## A target volume per atom among crystals of four elements

Among 11 crystals of four elements, I looked for one with a volume per atom of 13.7 Å³, give or take 0.5 Å³. Each candidate was calculated separately with PBE+U in VASP 6.6.1.

Known mean atomic mass for all candidates:

| candidate | structure | mean atomic mass (u) |
|---|---|---|
| RbCrGeO4 | P6_3 | 39.2 |
| Sr2Mn2CuO5 | C2/m | 42.9 |
| BaHoMn2O6 | Cmmm | 50.8 |
| Ba3NiRuO7 | I4mm | 57.0 |
| Cr2FeBiO8 | P-3m1 | 41.4 |
| Sr3Eu2Sn2As6 | Pbam | 96.4 |
| BaDyFe4O7 | P2_1 | 48.9 |
| Na2V2B2O7 | P-31c | 21.7 |
| Nd4GdRu8Pb15 | Pm | 166.1 |
| Ti2ZnCoO6 | P1 | 31.6 |
| Ba2YMn4O8 | Cmmm | 47.4 |

For crystals of four elements, earlier results suggest that those with a higher mean atomic mass mostly have a larger volume per atom too. That helps narrow down which candidate to try. I started with Ba2YMn4O8, which gives 15.0 Å³. Since the result is above the target, I picked a crystal with a lower mean atomic mass, RbCrGeO4 with 39.2 u, and got 18.2 Å³. RbCrGeO4 went in the opposite direction to what the mean atomic mass suggested, so the mean atomic mass is only a rough guide. Since the result is above the target, I picked a crystal with a lower mean atomic mass, Na2V2B2O7 with 21.7 u, and got 13.5 Å³. This crystal fits 13.7 Å³, which means the search is over after three runs.